We seek the biaxial strain in the (100) plane at which the maximum zone-centre phonon frequency without LO shift of HfNbC2 (P4/mmm) equals 583.20 cm⁻¹ to within 4.00 cm⁻¹. The calculations use PBE as implemented in GPAW. Runs are limited to -1.6, -0.8, 0, +0.8 and +1.6 %, and no intermediate settings are available.

The first run, at 0 %, gives 624.59 cm⁻¹. As the result is too high and the direction of change is not yet known, a second calculation follows at -1.6 %. It yields 667.46 cm⁻¹. The last two results define a straight line that meets the target at about +1.54 %. At +1.6 %, the nearest setting available, the value is 585.64 cm⁻¹. This lies within the tolerance, and the search is complete after three runs in total.